### The band gap across crystals that contain caesium and a match to the target

Here is how I searched 15 crystals that contain caesium for a band gap of 3.72 eV, to within 0.20 eV. Each candidate was calculated separately with rSCAN in VASP. Earlier calculations give the volume per atom for each candidate, as follows:

| candidate | structure | volume per atom (Å³) |
|---|---|---|
| Cs2PdC2 | P-3m1 | 29.532 |
| CsNaTe | P4/nmm | 40.710 |
| Cs2CO3 | P6_3/mcm | 20.389 |
| Cs2SnBr3Cl3 | Fmm2 | 34.261 |
| CsCl | rock salt | 42.802 |
| CsSnBr3 | cubic perovskite | 39.839 |
| CsSnI3 | cubic perovskite | 48.905 |
| Cs2SnBr6 | Fm-3m | 36.611 |
| CsPbBrCl2 | P4/mmm | 37.945 |
| Cs2SnI6 | Fm-3m | 46.121 |
| Cs2NaYBr6 | Fm-3m | 36.202 |
| CsSr2AsI2 | P-6m2 | 41.295 |
| Cs2SnCl6 | Fm-3m | 31.582 |
| Cs2Na2TeS | P4mm | 35.187 |
| CsSnI2Br | P4/mmm | 45.809 |

From what we already know about crystals that contain caesium, a smaller band gap usually comes with a larger volume per atom. That guided the next pick.

1. The first candidate was CsSnI2Br. Its band gap is 0.49 eV.
2. Too low. Next I took Cs2SnCl6, whose volume per atom is smaller (31.582 Å³), and got 3.18 eV.
3. A linear estimate from the two latest results gives a volume per atom near 28.726 Å³. I picked Cs2PdC2, whose volume per atom of 29.532 Å³ is closest, and found 1.85 eV.
4. With Cs2PdC2 I ended up further from the target, which the rule of thumb didn't predict. Other factors besides volume per atom must matter. I kept going. As the last result was too low, the search moved to a smaller volume per atom and took Cs2CO3 (20.389 Å³), giving 3.76 eV.

So this one fits, and I did not need to look further.